At what strain along [0001] under uniaxial stress does Cd4TeSe3 (P3m1) reach a density of 5.619 g/cm³, to within 0.006 g/cm³? Calculations with r2SCAN in the unnamed plane-wave code can settle this. The settings available are -3, -1.5, 0, +1.5 and +3 %. No other values can be run.

The first run, at 0 %, gives 5.559 g/cm³. The value so far is too low. Since stretching a crystal usually lowers its density, the next setting to try is -3 %, and that gives 5.622 g/cm³. That is within the tolerance, so the search stops here. Interpolated between the runs, the setting for exactly 5.619 g/cm³ is about -2.86 %.